The aim is to find the share of Se replaced by S that brings the mean nearest-neighbour distance of ScSbTe2Se (single layer) to 2.84 Å, within a tolerance of 0.01 Å. The calculations are carried out with SevenNet-0 in SevenNet. Calculations could be carried out only at the following settings: 0, 33.3, 66.7 and 100 %.

Starting at 100 %, the calculation yielded 2.80 Å. Since the first run already sat at the end of the range and fell short of the target, the only settings left to test are on the opposite side. Setting 66.7 % was taken next and gave 2.81 Å. The target was approached but not reached. The next run was therefore made further along, at 33.3 %, and it gave 2.84 Å. The result agrees with the target of 2.84 Å within the tolerance, so no further runs are needed. The search took three runs.